The question addressed was at what pressure the volume per atom of TaSe2 (P6_3/mmc) would be 21.007 Å³, with a tolerance of 0.070 Å³. It was answered by a series of PBE+D3(BJ) calculations in GPAW. No settings other than 0, 1, 2 and 4 GPa could be used for the runs.

The search began at 0 GPa, where the result was 21.429 Å³. The current value was too high, and because pressure lowers the volume per atom, the search turned to the side this implied. At 2 GPa the result was 20.604 Å³. The last two results, joined by a straight line, pointed to roughly 1.0 GPa. Since 1 GPa was the nearest available setting, the run was made there, giving 20.964 Å³. The value was within the tolerance, so the search concluded after three runs.

The runs described above are listed below in the order in which they were made.

```
pressure (GPa)  volume per atom (Å³)
0                             21.429
2                             20.604
1                             20.964
```